This section searches for the share of Se replaced by S at which WMo3Te2Se6 (Pm) has a formation energy of -0.6122 eV/atom, within 0.0100 eV/atom. The runs use PBE+D3(BJ) in GPAW 26.7.0. Results are available for 0, 33.3, 50, 83.3 and 100 %, and nowhere in between.

The search opens with a run at 83.3 %, which gives -0.7440 eV/atom.

One run cannot show the direction, and this one came out too low. The next run, at 33.3 %, gives -0.6134 eV/atom.

This is within the tolerance, so the search ends here.